We want the thickness of a film with (010) faces at which CaAl2O4 (P2_1/m) has an electron affinity of 1.05 eV. A tolerance of 0.01 eV is allowed. The runs use HSE06 in VASP 6.6.1. Runs are possible only at 3.8, 5.7, 7.5 and 9.4 Å.

At 5.7 Å, the first run gives 1.20 eV. The result lies above the target. To see which way to move, we run at 3.8 Å. The value there is 1.28 eV. The value moved away from the target. So we go the other way, to 7.5 Å. This gives 1.05 eV. The result lies within the tolerance, so the search is over.